**Finding the share of Cd replaced by Mg that gives CdO (zinc blende) the wanted lattice parameter a**

Goal: find the share of Cd replaced by Mg at which CdO (zinc blende) has a lattice parameter a of 4.9649 Å, give or take 0.0300 Å. Method: PBE+D3(BJ) in VASP 6.6.1. The runs are limited to the following settings: 0, 25, 50, 75 and 100 %.

Run 1 at 50 % comes out at 4.8277 Å.

The value is below the target, but one run says nothing about the slope. A second run at 0 % gives 5.1120 Å.

Drawing a straight line through the last two results puts the target near 26 %. I ran the nearest setting, 25 %, and got 4.9672 Å.

That is within the tolerance, so the search stops here.

All runs described above are collected in the table below, in run order.

| share replaced (%) | a (Å) |
|---|---|
| 50 | 4.8277 |
| 0 | 5.1120 |
| 25 | 4.9672 |